**A crystal with the chosen mean nearest-neighbour distance among crystals of space group I-42d**

I am looking for a crystal among 10 crystals of space group I-42d whose mean nearest-neighbour distance is 2.8162 Å, within 0.0400 Å. Each candidate is calculated in turn with WC in SIESTA.

The mean atomic mass of each candidate is already known and is listed below.

| candidate | mean atomic mass (u) |
|---|---|
| B2TeC | 40.31 |
| ZnSiAs2 | 60.83 |
| GaCuTe2 | 97.12 |
| CaGeN2 | 35.18 |
| B2CS | 16.42 |
| CdSnSb2 | 118.66 |
| MgCdTe2 | 97.98 |
| InCuTe2 | 108.39 |
| GeSe2 | 76.86 |
| AgGaS2 | 60.43 |

Earlier results for crystals of space group I-42d show that those with a higher mean atomic mass mostly have a larger mean nearest-neighbour distance. This guides the choice of the next candidate. Starting with AgGaS2, the mean nearest-neighbour distance is 2.3574 Å. Since the value is too low, a higher mean atomic mass is needed. MgCdTe2 has 97.98 u and gives 2.8049 Å. So this is the crystal that fits the target of 2.8162 Å. The search ends after two runs.